Biaxial strain in the (001) plane needed to reach a target density in Ba2ZnS3 (Pnma)

For Ba2ZnS3 (Pnma), the question is which biaxial strain in the (001) plane gives a density of 4.431 g/cm³, within 0.006 g/cm³. Calculations with PBE, run in VASP 6.6.1, are used to answer it. The runs were limited to -1.5, -1, -0.5 and 0 %, and any answer has to be chosen from among these settings.

At -0.5 %, the starting point, the result is 4.416 g/cm³. The value so far is too low. Since stretching a crystal usually lowers its density, the next setting to try is -1.5 %, which gives 4.472 g/cm³.

From the last two runs, a linear estimate places the target at roughly -0.77 %. The next run is at -1 %, the closest available setting, and yields 4.444 g/cm³. Here the target falls in a gap. The results for the neighbouring settings -1 % and -0.5 % lie on either side of 4.431 g/cm³, and neither is within the tolerance. The nearest is -1 %, which gives 4.444 g/cm³. A linear estimate between the two places the target at roughly -0.77 %.